The search concerns 12 crystals that contain aluminium, of which one with a Debye temperature of 318 K (within 20 K) is wanted. Each Debye temperature is calculated separately with MACE-MPA-0 in MACE.

Earlier calculations give the following values of the mean nearest-neighbour distance for the candidates.

| candidate | structure | mean nearest-neighbour distance (Å) |
|---|---|---|
| Ti3Al3Co2IrRu3 | Imm2 | 2.5773 |
| NbAlO4 | Cmmm | 1.9578 |
| AlGaMo4C2 | P-6m2 | 2.2746 |
| Al5CuWMo | P4/mmm | 2.6320 |
| Eu2ZnAl3 | R-3m | 2.9990 |
| Al2GaInN4 | P2/m | 2.1086 |
| AlGaTlP3 | Imm2 | 2.4262 |
| ScAlGaBiO6 | R3 | 1.9977 |
| Li3AlGa2O6 | Cm | 1.8146 |
| Al2GaInP2N2 | Pm | 2.0861 |
| AlInSe3 | R32 | 2.6169 |
| ScAl2BiO6 | P4/mmm | 1.9983 |

Among crystals that contain aluminium, a lower Debye temperature is mostly seen where the mean nearest-neighbour distance is larger, according to earlier results. This guides the selection.

1. A Debye temperature of 509 K is obtained for the first candidate, Ti3Al3Co2IrRu3.
2. As the value is too high, Eu2ZnAl3 is calculated next, its mean nearest-neighbour distance being larger at 2.9990 Å. The result is 330 K.

With this result, the search is concluded. This crystal meets the target.